## Tuning the mean nearest-neighbour distance of Ta2Mo4CN5 (P3m1) through the biaxial strain in the (0001) plane

We determine, through calculations with PBE in VASP, the biaxial strain in the (0001) plane at which the mean nearest-neighbour distance of Ta2Mo4CN5 (P3m1) equals 2.176 Å within 0.002 Å. Because the runs could be performed only at -2, -1, 0, +1 and +2 %, the search for the wanted value is restricted to these settings.

The first run, at 0 %, gives 2.192 Å. The value so far was too high. Because stretching a crystal usually moves its atoms apart, the next run used -1 %, which gave 2.185 Å. A straight line through the last two runs reaches the target at about -2.3 %. The nearest available setting is -2 %, which gives 2.176 Å. The value is therefore acceptable, and the search concludes after three runs in total.